Finding a crystal with a given electron affinity among films with (11-20) faces

The task is to find, among 13 films with (11-20) faces, a crystal whose electron affinity is 3.084 eV within 0.070 eV. We use HSE03 in VASP and calculate one candidate after the other. The structures used here come from an earlier relaxation with PBEsol. Earlier calculations give the band gap of each candidate, listed in the table below.

| candidate | crystal structure | film | band gap (eV) |
|---|---|---|---|
| ScAlInN3(11-20) | P3m1 | 9.4 Å | 1.08 |
| Al3B5Sb2N10(11-20) | – | 7 Å, Sb at the surface | 2.98 |
| ScN(11-20) | P6_3/mmc | 5.5 Å | 1.68 |
| Al2AsP(11-20) | R3m | 7.9 Å | 1.72 |
| Si2Ge(11-20) | P3m1 | 7.8 Å, H-capped | 1.69 |
| AlIn2Sb2As(11-20) | P3m1 | 4.4 Å | 1.82 |
| GeSnTeSe(11-20) | R3m | 6.3 Å | 0.55 |
| Ag6TeO6(11-20) | R-3 | 10.3 Å | 1.13 |
| Mg2SeS(11-20) | R-3m | 9.4 Å | 1.76 |
| Pb4SeS3(11-20) | R-3m | 4.2 Å | 2.15 |
| Tl3IBr2(11-20) | P-6m2 | 9.1 Å | 2.86 |
| Be3Si3AsP5(11-20) | – | 11 Å, As at the surface | 0.65 |
| Si3Ge2Sn(11-20) | P3m1 | 6.0 Å, H-capped | 1.93 |

We pick candidates with one trend in mind. In earlier results for films with (11-20) faces, a larger band gap mostly came with a smaller electron affinity.

Starting with Be3Si3AsP5(11-20), we get an electron affinity of 4.855 eV. The result is above the target. We therefore pick a crystal with a larger band gap, Pb4SeS3(11-20) (2.15 eV), and get 2.999 eV. A linear estimate gives a band gap of about 2.08 eV for the target. The nearest remaining candidate is Si3Ge2Sn(11-20) (1.93 eV), which gives 3.100 eV. That meets the target of 3.084 eV within the tolerance, so this is the crystal we wanted.